Using MGGAC in VASP, we searched for the share of O replaced by S giving a gap between filled and empty levels of 2.82 eV for SrSnO3 (Imma), to within 0.04 eV. The geometries used here came from an earlier relaxation with HSE06. The search was limited to the settings for which runs were possible, namely 0, 2.78, 4.17 and 16.67 %.

The search began at 4.17 %, with a result of 2.75 eV. The value was below the target, and the direction was not yet known, so we tried 2.78 % next. This gave 2.84 eV. The value was within the tolerance, which ended the search. Interpolating between runs, exactly 2.82 eV would have been reached at about 3.09 %.